The aim is to determine at which share of Cd replaced by Mg the density of CdO (rock salt) reaches 3.484 g/cm³, within 0.200 g/cm³. This is addressed with calculations at the PBE+D3(BJ) level in SIESTA. Calculations are available only at 0, 25, 50, 75 and 100 %.

Initially, a run is made at 25 %. It returns 7.001 g/cm³. The value is too high, and one run alone does not indicate the direction of change. A second run at 50 % is therefore made, giving 5.931 g/cm³.

Since the previous step went the right way but fell short, the next setting lies further on, at 100 %. It gives 3.535 g/cm³. The target of 3.484 g/cm³ is thus reached at 100 %, where the calculation gives 3.535 g/cm³.

All runs are listed in the following table in the order of their execution.

| share replaced (%) | density (g/cm³) |
|---|---|
| 25 | 7.001 |
| 50 | 5.931 |
| 100 | 3.535 |